Finding a target mean nearest-neighbour distance among crystals of space group P-6m2

The runs below search 11 crystals of space group P-6m2 for one whose mean nearest-neighbour distance is 1.9515 Å, allowing 0.0400 Å either way. Each run covers one candidate and uses PBE in VASP. For every candidate, the mean atomic mass is already known. It is given in the following table.

| candidate | mean atomic mass (u) |
|---|---|
| InCu3AgBi | 104 |
| Al4AsPSe3 | 50 |
| CuAu2Sn | 144 |
| MgAl2SiO6 | 20 |
| TaW5N6 | 99 |
| TiGeO4 | 31 |
| Co2PI | 69 |
| FeNiIr2 | 125 |
| OsBC | 71 |
| BaSrTi2Te6 | 109 |
| Al3Cu3Pt2 | 83 |

For crystals of space group P-6m2, the mean atomic mass and the mean nearest-neighbour distance have mostly risen together in earlier results. Those with a higher mean atomic mass tend to have a larger mean nearest-neighbour distance, and this guides the choice.

The search begins with TaW5N6, which gives 2.2020 Å.

Too high, so the next choice is OsBC, whose mean atomic mass is lower (71 u). The result is 1.9459 Å.

The search stops here, since this crystal is the one that was looked for.